## A target mean nearest-neighbour distance among crystals that contain zirconium

Which of 12 crystals that contain zirconium has a mean nearest-neighbour distance of 2.254 Å, within 0.030 Å? The mean nearest-neighbour distance is calculated for one candidate at a time, with PET-MAD-S 1.6+D3(BJ) in UPET 0.3.1.

The mean atomic mass is already available for each candidate. It is shown in the table.

```
candidate          structure  mean atomic mass (u)
ZrTiO4                I4_1/a                 33.85
ZrHf3Se8                 P-1                104.87
ZrSnSe3S                P3m1                 79.82
BaNaZrBiO6             F-43m                 55.65
ZrHfF8                  C222                 42.17
Zr2Br5Cl3                 P1                 68.83
ZrHf3Se8                P2/m                104.87
ZrHfNi2Sn2               R3m                104.09
ZrHfS4                  P2/m                 66.33
Zr2HfTiO8               Immm                 44.73
ZrTeO4                  Cmmm                 47.14
BaZrO3      cubic perovskite                 55.31
```

The search was guided by earlier results for crystals that contain zirconium. In these, the mean nearest-neighbour distance is mostly larger where the mean atomic mass is higher.

The first candidate is ZrTeO4. Its mean nearest-neighbour distance is 2.117 Å. This lies below the target. A higher mean atomic mass is needed. BaNaZrBiO6 has 55.65 u and gives 2.248 Å. This crystal is therefore the one sought.